### Volume per atom of BAs (P6_3/mmc) as a function of strain along [11-20] under uniaxial stress

Target: a volume per atom of 18.140 Å³ ± 0.030 Å³ for BAs (P6_3/mmc). Parameter varied: strain along [11-20] under uniaxial stress. Method: LDA, VASP. The protocol allows calculations at 0, +1.5, +3 and +4.5 % and at no intermediate or further settings.

The first run is made at +3 % and gives 18.062 Å³. At this stage the result is too low, and stretching a crystal usually gives it more volume. Setting +4.5 % is therefore run next. It gives 18.201 Å³. At this point the search stops without success. The results for the adjacent settings +3 % and +4.5 % lie on either side of the target of 18.140 Å³, but neither is within the tolerance. Setting +4.5 % is the closer, with 18.201 Å³. Drawing a straight line between the two results gives about +3.8 % for the target.